Which of 16 crystals of four elements has a band gap of 0.75 eV, within 0.10 eV? The band gap is calculated with AM05 in SIESTA 5.4.2, one candidate at a time.

Each candidate's mean atomic mass, known beforehand, is listed below.

```
candidate   structure  mean atomic mass (u)
Li2BiSbO6          R3                  44.1
AlGa3In2N6         Cm                  45.8
CdSnPb2Se4        R3m                 120.2
Al2GaIn3N6         Cm                  46.0
Sr2ZrTiO6      P4/mmm                  41.0
Si8GeSn6C          Cm                  63.8
MgZn5Cd2O8         Pm                  44.0
TaPt2SnTe8       P2/m                 142.6
Sr2FeWSe6       Fm-3m                  88.9
Ba2TiSnO6       Fm-3m                  53.7
KCdI2Br        P4/mmm                  97.0
ZnCdCu2O4          Pm                  46.1
Cs2InAuBr6      Fm-3m                 105.7
MgZn4Se2S3        R3m                  54.0
Li3Ni2SbO6       C2/m                  29.7
BaLaBiCl8          C2                  69.9
```

In earlier results for crystals of four elements, a smaller band gap was mostly found together with a higher mean atomic mass. This steers the choice. First candidate: ZnCdCu2O4, band gap 0.00 eV. Since the last result is too low, tried Li3Ni2SbO6 (a lower mean atomic mass, 29.7 u) and got 1.09 eV. Linear estimate from the last two results: target near a mean atomic mass of 34.8 u. Closest remaining candidate is Sr2ZrTiO6 (41.0 u). Result: 1.81 eV. Sr2ZrTiO6 breaks the rule of thumb, moving away from the target. So the mean atomic mass does not settle the matter by itself. Carrying on. Going to a higher mean atomic mass because the value is too high: AlGa3In2N6, mean atomic mass 45.8 u, result 0.66 eV. This crystal meets the target of 0.75 eV. Search ended after four runs.